Matching the band gap to a target across crystals of three elements

One of 13 crystals of three elements is wanted whose band gap is 0.255 eV within 0.060 eV. The band gap comes from r2SCAN runs in GPAW, one crystal per run.

The formation energy of each candidate is known from earlier calculations:

\begin{tabular}{lrr}
\hline
candidate & structure & formation energy (eV/atom) \\
\hline
Mg3Te2Se & C2/m & -1.1171 \\
Cu2AuSn & P-6m2 & 0.1022 \\
Cu3SbS4 & I-43m & 0.2211 \\
Pt4SiPb3 & Pm & -0.3310 \\
ZnPbTe2 & R-3m & -0.3301 \\
Zr3Sn3N8 & R3 & -0.6834 \\
Ge6Te5Se & Cm & -0.0542 \\
VSnO4 & P-42\_1m & -2.2037 \\
In5Sb2P3 & Cm & -0.2961 \\
Cd4Te3Se & Cm & -0.5982 \\
Mg4Se3S & P3m1 & -1.5186 \\
TaSi2C3 & I-4m2 & 0.0083 \\
ZnCuSe2 & R3m & -0.4888 \\
\hline
\end{tabular}

Among crystals of three elements, a higher formation energy has mostly gone with a smaller band gap in earlier results, and the search uses this. Starting with TaSi2C3, the band gap comes out at 0.000 eV. Below the target. Next is In5Sb2P3, whose formation energy is lower at -0.2961 eV/atom, with a result of 0.221 eV. That is the crystal sought. Search complete after two runs.